Which of 14 films that contain titanium has a work function of 3.5 eV, within 0.1 eV? We calculate the work function for one candidate at a time. Each run uses r2SCAN in VASP.

We start from known values. The table shows the mean nearest-neighbour distance of each candidate, taken from earlier calculations.

| candidate | crystal structure | film | mean nearest-neighbour distance (Å) |
|---|---|---|---|
| TiCu(001) | P4/nmm | 11.7 Å | 2.571 |
| HfTiN2(10-10) | P-3m1 | 3.6 Å | 2.024 |
| Ti3Pb(0001) | P6_3/mmc | 4.7 Å | 2.780 |
| TiMoSi2(100) | Pmn2_1 | 5.9 Å | 2.444 |
| TiTaSi2Ge2(110) | F222 | 6.3 Å | 2.463 |
| TiC(001) | rock salt | 8.6 Å | 2.124 |
| TiTaCN(11-20) | R3m | 7.7 Å | 2.075 |
| TiMoC(100) | I-4m2 | 6.3 Å | 2.031 |
| Ti3MoN2(010) | Imm2 | 4.1 Å | 2.012 |
| TiAl(101) | P4/mmm | 11.5 Å | 2.779 |
| TiPtGe2(010) | Pmc2_1 | 12.9 Å | 2.529 |
| TiRu(110) | CsCl type | 6.5 Å | 2.611 |
| TiPtSi2(100) | Pmn2_1 | 8.0 Å | 2.496 |
| Ti2VN3(001) | I4/mmm | 6.3 Å | 2.029 |

For films that contain titanium, earlier results link two properties. A larger mean nearest-neighbour distance mostly comes with a larger work function. We pick candidates with this in mind.

1. TiTaSi2Ge2(110) is calculated first. Its work function is 4.7 eV.
2. This is too high. So we pick a crystal with a smaller mean nearest-neighbour distance: Ti3MoN2(010), with 2.012 Å. It gives 3.3 eV.
3. By a straight line through the last two results, we need a mean nearest-neighbour distance of about 2.076 Å. TiTaCN(11-20) has 2.075 Å, the nearest value left. Its result is 3.5 eV.

This crystal meets the tolerance. The search ends after three runs.